Search for the biaxial strain in the (001) plane that yields a target density in SiC (zinc blende)

This search addresses the biaxial strain in the (001) plane at which SiC (zinc blende) attains a density of 3.275 g/cm³ (tolerance 0.009 g/cm³), using VASP at the PBEsol level. Calculations were restricted to -2, -1, 0, +1 and +2 %.

At 0 %, a value of 3.215 g/cm³ is obtained. Because stretching a crystal usually lowers its density and the current value was too low, −1 % was chosen for the next run, giving 3.258 g/cm³. The last step went in the right direction but not far enough, so −2 % is tried next, giving 3.303 g/cm³. No setting meets the tolerance. The neighbouring settings −2 % and −1 % give results either side of the target of 3.275 g/cm³, but neither lies close enough. The nearer is −1 %, with 3.258 g/cm³, and a straight line between the two results reaches 3.275 g/cm³ at about −1.4 %.